The task is to find, among 10 crystals of space group I4_1md, a crystal with a mean nearest-neighbour distance of 2.67 Å to within 0.04 Å. Each candidate is calculated in turn with PBE in Quantum ESPRESSO 7.5. The candidates and their known mean atomic mass are listed below.

\begin{tabular}{lr}
\hline
candidate & mean atomic mass (u) \\
\hline
LaMgGe & 79 \\
TiSnO4 & 38 \\
TiGeO4 & 31 \\
HfNbO4 & 56 \\
SiGeO4 & 27 \\
SnSiO4 & 35 \\
NbAs & 84 \\
TaMoSi2Ge2 & 80 \\
HfVO4 & 49 \\
LaAlPb & 124 \\
\hline
\end{tabular}

Previous results for crystals of space group I4_1md suggest that their mean nearest-neighbour distance mostly rises with the mean atomic mass, being larger where the mean atomic mass is higher. This relation guided which candidates were tried.

Starting with HfNbO4, the calculated mean nearest-neighbour distance is 2.04 Å.

To raise the result, we choose a crystal with a higher mean atomic mass, NbAs at 84 u, which gives 2.63 Å.

This is the crystal that was sought, and the search ends here.